At which biaxial strain in the (001) plane does the Fermi velocity of GeSn2C (P-4m2) reach 4.08 ×10⁵ m/s, within 0.02 ×10⁵ m/s? We answer this with PBEsol calculations in Quantum ESPRESSO. The settings you can choose from are -2, -1, 0 and +1 %, and nothing in between can be run.

The first run, at 0 %, gives 3.89 ×10⁵ m/s. Too low so far. Since one run says nothing about the direction, we add a run at -1 %. It gives 3.98 ×10⁵ m/s. Drawing a straight line through the last two results, we expect the target at about -2.1 %. We run at the closest available setting, -2 %, and get 4.09 ×10⁵ m/s. This is within the tolerance, so the search ends here.